# Finding a crystal with a given minimum direct gap among crystals that contain tin

Our task is to find a crystal. It should have a minimum direct gap of 2.4 eV, within 0.1 eV. The candidates are 14 crystals that contain tin, and we calculate them one by one with PBEsol in the unnamed code.

Before we start, let us look at what is known. Earlier calculations provide the formation energy of each candidate. The table lists them.

| candidate | structure | formation energy (eV/atom) |
|---|---|---|
| ThPdSn | half-Heusler | -0.888 |
| HfSnS4 | Imma | -0.958 |
| NaGaSnS4 | I-4 | -0.710 |
| Si2Sn | Cm | 0.136 |
| CaSnO3 | R-3 | -2.345 |
| Cs2Sn2Br3Cl3 | Pmm2 | -1.426 |
| SnPbB2O6 | R-3 | -2.021 |
| Sr2TiSnO6 | I4/m | -2.781 |
| Si4GeSn | P-1 | 0.054 |
| MgSnO3 | R32 | -2.147 |
| Hf3SnO8 | Pmm2 | -3.036 |
| Mg2SnS3 | P-3m1 | -1.102 |
| Be4SnSe4S | Imm2 | -0.627 |
| MoSiSn | P3_212 | -0.079 |

Here is a useful pattern from earlier results. Among crystals that contain tin, the minimum direct gap is mostly smaller when the formation energy is higher. This guides the search. The search starts at Si4GeSn. There the minimum direct gap is 0.8 eV. This result is too low. So we pick a crystal with a lower formation energy. We choose Mg2SnS3, whose formation energy is -1.102 eV/atom. It gives 1.3 eV. The result is below what we want. We turn to MgSnO3, which has a lower formation energy of -2.147 eV/atom. Its calculation gives 2.4 eV. This crystal fits. The search is over.